So we have 10 films with (001) faces that contain oxygen to pick from. Target electron affinity: 3.352 eV, tolerance 0.100 eV. Calculations are PBE in GPAW 26.7.0, one crystal at a time.

The table below shows the band gap for each candidate. We have these from earlier calculations.

| candidate | crystal structure | film | band gap (eV) |
|---|---|---|---|
| MgSiO3(001) | C2/m | 22.2 Å | 2.749 |
| SrMoO4(001) | I4_1/a | 9.1 Å | 3.596 |
| Na2SO4(001) | Fddd | 12.5 Å | 4.724 |
| HfO2(001) | P2_1/c | 10.6 Å | 4.275 |
| SiO2(001) | rutile | 5.4 Å | 4.051 |
| Sr2ZrHfO6(001) | P2_1/c | 11.7 Å | 3.666 |
| Mg2ZnO3(001) | – | 9 Å, Mg at the surface | 1.345 |
| GeSnO4(001) | P2_1/c | 7.7 Å | 1.167 |
| MgZnO2(001) | I4_1/amd | 8.6 Å | 1.302 |
| V2Sn3O10(001) | – | 8 Å, V at the surface | 0.528 |

In films with (001) faces that contain oxygen, earlier results link the two the other way round. A larger band gap mostly means a smaller electron affinity. We let that steer the choice.

We start with Mg2ZnO3(001). Its electron affinity comes out at 3.034 eV. Too low. So next we want a smaller band gap. That's GeSnO4(001), at 1.167 eV. It gives 6.046 eV. Too high. So next we want a larger band gap. That's MgZnO2(001), at 1.302 eV. It gives 3.281 eV. That is close enough to 3.352 eV. We are done after three runs.